Sought among 12 crystals that contain nickel: a formation energy of -0.48 eV/atom, within 0.02 eV/atom. Candidates are calculated one at a time with PBE in GPAW 26.7.0. The mean nearest-neighbour distance of the candidates, from earlier calculations:

| candidate | structure | mean nearest-neighbour distance (Å) |
|---|---|---|
| MnNi3 | Cu3Au type | 2.52 |
| MnNiPdPt | Pmmm | 2.68 |
| Ni2Ge3 | P-3m1 | 2.51 |
| AlInNi2 | P4/mmm | 2.63 |
| NiCuAg4Sn2 | Pm | 2.80 |
| AlNiPtAs | Pmn2_1 | 2.47 |
| NiSi | Pmmn | 2.36 |
| Ni2Si | P6_3/mmc | 2.34 |
| CoNi2IrSi8 | P2/m | 2.35 |
| CoNiSi4 | C2/m | 2.32 |
| YHfCoNi | Pmc2_1 | 2.62 |
| VNiAs | half-Heusler | 2.44 |

For crystals that contain nickel, earlier results link a larger mean nearest-neighbour distance mostly to a higher formation energy. The choice of candidates follows this.

For NiSi, the first candidate, formation energy is -0.45 eV/atom. Above the target, so a smaller mean nearest-neighbour distance is tried next. Ni2Si, at 2.34 Å, gives -0.49 eV/atom. Close enough to -0.48 eV/atom, so this is the crystal sought.